# Matching a required minimum direct gap within crystals of space group C2

Which of 8 crystals of space group C2 has a minimum direct gap of 4.08 eV within 0.10 eV? Candidates are calculated one at a time with r2SCAN+rVV10 in VASP 6.6.1. The crystal structures were relaxed beforehand with a different method, r2SCAN. Known mean atomic mass for all candidates:

| candidate | mean atomic mass (u) |
|---|---|
| ZnIn4CdSe8 | 91 |
| Al2In4Sb3As3 | 92 |
| TaNbAg2O6 | 59 |
| Lu3Y3Ta2O14 | 63 |
| ZnGa4CdSe8 | 78 |
| ZnAl4CdSe8 | 66 |
| Zr6TiGeO16 | 38 |
| In4B2Sb3As3 | 89 |

Among crystals of space group C2, mean atomic mass and minimum direct gap mostly move in opposite directions in earlier results: a higher mean atomic mass goes with a smaller minimum direct gap. The search uses this.

The first candidate is ZnIn4CdSe8, with a minimum direct gap of 1.39 eV.

Since the value falls short of the target, TaNbAg2O6 is chosen next for its lower mean atomic mass of 59 u. Result: 1.90 eV.

The result is below the target, so the next candidate has a lower mean atomic mass: Zr6TiGeO16, at 38 u. It gives 4.08 eV.

This crystal satisfies the requirement, so no further candidates are checked. Total: three runs.